# Tuning the pressure to reach a chosen density for TiNiGe (Pnma)

Task: find the pressure that gave TiNiGe (Pnma) a density of 7.71 g/cm³, to within 0.02 g/cm³. The calculations were done with PBEsol in Quantum ESPRESSO. The available settings were 0, 3, 6 and 9 GPa, and no calculations were made between or beyond them.

Starting at 0 GPa, we found 7.36 g/cm³. The result so far was too low. Since pressure raises the density, the next run used 3 GPa, which gave 7.48 g/cm³.

Drawing a straight line through the last two results, we estimated the target at about 8.7 GPa. We ran at 9 GPa, the nearest available setting, and obtained 7.71 g/cm³. This was within the tolerance of the target, and the search ended after three runs.

Each of the runs above appears in the table below, listed in the order of calculation.

| pressure (GPa) | density (g/cm³) |
|---|---|
| 0 | 7.36 |
| 3 | 7.48 |
| 9 | 7.71 |